Calculations with LDA in CP2K determine the strain along [0001] under uniaxial stress at which the band gap of GaAlN2 (P3m1) comes to 2.561 eV, within 0.010 eV. The crystal structures were relaxed beforehand with PBEsol. Runs are available only at -1, 0, +1 and +2 %.

At 0 %, the first result is 2.740 eV. The value is above the target. To find the direction, a second run is made at −1 %, giving 2.821 eV. By a straight line through the two latest values, the target lies at about +2.2 %. At +2 %, the nearest setting, the result is 2.555 eV. This is within the tolerance. The search ends after three runs.